# Biaxial strain in the (001) plane required for a given band gap of InP (zinc blende)

This memo describes a search for the biaxial strain in the (001) plane at which InP (zinc blende) has a band gap of 0.373 eV, with a tolerance of 0.007 eV. The calculations use AM05 in Elk. Structural relaxation was carried out in advance with PBE, not with the method used for the values reported here. Only the following settings can be evaluated: -1, -0.5, 0, +0.5 and +1 %.

The starting point is -1 %. The result there is 0.447 eV.

The opening run was placed at the end of the range and returned a value above the target. This leaves candidate settings on one side only. The run at -0.5 % follows and yields 0.438 eV.

The last step went in the right direction but not far enough. The next run, at +0.5 %, gives 0.372 eV.

This is within the tolerance of the target, and the search ends.

For reference, interpolation between the runs gives about +0.485 % as the setting for exactly 0.373 eV.